## The strain along [001] under uniaxial stress needed for a chosen mean nearest-neighbour distance in Ba2TiSnO6 (P4/mmm)

Target: a mean nearest-neighbour distance of 2.1793 Å for Ba2TiSnO6 (P4/mmm), with a tolerance of 0.0005 Å. We vary the strain along [001] under uniaxial stress and calculate each case with r2SCAN in VASP. Any run has to use one of -0.75, 0, +0.75 and +1.5 %. Settings in between are not available.

At 0 % the result is 2.1721 Å. So far the result is too low. The physics helps here: stretching a crystal usually moves its atoms apart. Following that, we run +1.5 % and obtain 2.1791 Å. So +1.5 % does it, giving 2.1791 Å. In total we needed two runs.